Tuning the volume per atom of TaNO (C2/m) through the share of Ta replaced by Nb

This section searches for the share of Ta replaced by Nb at which TaNO (C2/m) has a volume per atom of 13.482 Å³, within 0.005 Å³. The runs use vdW-DF-cx in SIESTA. The data set covers 0, 25, 75 and 100 % and no intermediate settings.

Starting at 0 % gives a value of 13.467 Å³.

With the first run at an extreme setting and a result below the target, there is no room to go further out. The search continues with 25 % and obtains 13.483 Å³.

This is within the tolerance, so the search ends here.